My target is a density of 5.12 g/cm³ for ZrHfS4 (P-3m1), with a tolerance of 0.01 g/cm³. I vary the biaxial strain in the (0001) plane and calculate each setting with LDA in VASP. I have set up calculations at -1.6, -0.8, 0, +0.8 and +1.6 % only. Settings between these values are not possible.

I started at 0 %, which gives 5.26 g/cm³.

The value so far was too high. Since stretching a crystal usually lowers its density, I moved to +1.6 %, on the side this points to, and obtained 5.12 g/cm³. That is close enough to the target of 5.12 g/cm³, and the search ends here.